Screening crystals that contain aluminium by minimum direct gap

The question is which of 12 crystals that contain aluminium has a minimum direct gap of 2.88 eV, within 0.10 eV. The minimum direct gap is calculated with r2SCAN in VASP, one candidate at a time. The table below gives the known mean atomic mass of every candidate.

\begin{tabular}{lrr}
\hline
candidate & structure & mean atomic mass (u) \\
\hline
AlGaIn6Te8 & Amm2 & 112.90 \\
AlGa2SbAs2 & P3m1 & 73.01 \\
AlGaBP3 & P3m1 & 33.41 \\
YAlP2 & P3m1 & 44.46 \\
AlGa4Sb5 & Imm2 & 91.47 \\
Y2ScAl3N6 & P3m1 & 32.31 \\
AlB4As4N & R3m & 38.39 \\
Al4SbAs3 & Pmm2 & 56.81 \\
AlIn3Sb4 & Amm2 & 107.31 \\
AlB2As2P & P3m1 & 38.24 \\
YAlO3 & Imma & 32.78 \\
Al3GaSb4 & P-43m & 79.71 \\
\hline
\end{tabular}

The choice of candidate relies on earlier results for crystals that contain aluminium. In those results, the minimum direct gap is mostly smaller where the mean atomic mass is higher.

The search starts with AlB2As2P. The result is 1.91 eV. The value is too low. The next crystal, Y2ScAl3N6, has a lower mean atomic mass of 32.31 u. The result is 2.90 eV. The search is complete after two runs. This crystal meets the target.